The question here is at which biaxial strain in the (001) plane the minimum direct gap of SnPbO3 (I4/mcm) reaches 1.947 eV, within 0.020 eV. Calculations with PBEsol in Quantum ESPRESSO 7.5 are used to answer it. Calculations can be run only at the following settings: -1.5, -0.75, 0, +0.75 and +1.5 %.

The first run, at -0.75 %, gives 2.203 eV. The result is too high. To see which way to move, a second run is made at 0 %, giving 2.078 eV.

The straight line through the last two points crosses the target at about +0.79 %. Running at +0.75 %, the closest available setting, gives 1.958 eV. With this result inside the tolerance, the search for 1.947 eV is complete after three runs.

A complete record of the runs, kept in the order in which they were made, is given below.

```
strain (%)  minimum direct gap (eV)
-0.75                         2.203
0                             2.078
0.75                          1.958
```